### Which of the crystals that contain germanium has the wanted shear modulus?

Among 8 crystals that contain germanium, we want one whose shear modulus is 39 GPa, within 3 GPa. The shear modulus comes from SevenNet-0 calculations in SevenNet, one crystal at a time. Earlier calculations give the formation energy of each candidate. The table lists them.

| candidate | formation energy (eV/atom) |
|---|---|
| HfSiGePbO8 (P-1) | -2.044 |
| PdRuGe2 (P2_1) | -0.392 |
| NiPtIr2Ge4 (Pm) | -0.404 |
| Ge3Sn3N8 (Cc) | 0.092 |
| Hf2GeN4 (R3m) | -1.093 |
| PdPtGe2 (Pmn2_1) | -0.489 |
| HfSiGe2O8 (Pmmm) | -2.251 |
| Hf2GeO6 (P-3m1) | -2.678 |

We use a trend from earlier results. In crystals that contain germanium, a higher formation energy usually comes with a lower shear modulus.

1. Candidate 1 is PdPtGe2. We get a shear modulus of 20 GPa.
2. This falls short. We try Hf2GeN4, with a lower formation energy of -1.093 eV/atom. It gives 40 GPa.

So this crystal is the one we wanted. We stop.